**Searching point defects in crystals that contain zirconium for a wanted defect formation energy**

There are 14 point defects in crystals that contain zirconium to choose from. We look for one with a defect formation energy of 14.3 eV, within 0.6 eV. The defect formation energy is calculated with PBE in Quantum ESPRESSO 7.5, one candidate at a time.

We start from known values. The table shows the maximum shift of a host atom of each candidate, taken from earlier calculations.

| candidate | crystal structure | defect | max. shift of a host atom (Å) |
|---|---|---|---|
| ZrRu | CsCl type | Ru-on-Zr antisite, cell of 32 atoms | 0.118 |
| ZrHf3O8 | Pmm2 | O vacancy (site 2 of 6), cell of 23 atoms | 0.111 |
| Zr3HfO8 | P1 | Zr vacancy (site 3 of 3), cell of 35 atoms | 0.620 |
| Sr3Mg2Zr3 | P-4m2 | Sr vacancy (14-fold site), cell of 31 atoms | 0.501 |
| Zr2CuOs | P4/mmm | Cu vacancy, cell of 31 atoms | 0.046 |
| ZrHfPb2O6 | R3m | O vacancy (3-fold site), cell of 29 atoms | 0.442 |
| Zr2HfTiO8 | Pm | H interstitial, cell of 25 atoms | 0.433 |
| Zr4Hf3Sn | Pmm2 | Zr-on-Hf antisite (site 3 of 3), cell of 32 atoms | 0.014 |
| ZrO2 | P2_1/c | Zr interstitial, cell of 25 atoms | 0.528 |
| ZrTiPb2O6 | P4mm | Pb vacancy (site 2 of 2), cell of 29 atoms | 0.469 |
| ZrHfGe2O8 | I-4 | O vacancy (site 2 of 2), cell of 23 atoms | 0.320 |
| ZrHfW4 | F-43m | W-on-Zr antisite, cell of 24 atoms | 0.021 |
| Zr3CN2 | P-3m1 | N-on-C antisite, cell of 24 atoms | 0.023 |
| ZrAl3 | I4/mmm | Zr vacancy, cell of 35 atoms | 0.243 |

For point defects in crystals that contain zirconium, earlier results link two properties. A larger maximum shift of a host atom mostly comes with a higher defect formation energy. We pick candidates with this in mind. The first candidate is the Zr vacancy in Zr3HfO8. Its defect formation energy comes out as 16.1 eV. We are above the target. Next is the Zr interstitial in ZrO2, with a smaller maximum shift of a host atom of 0.528 Å. Its result is 14.4 eV. The tolerance is met. We have found the crystal we were looking for.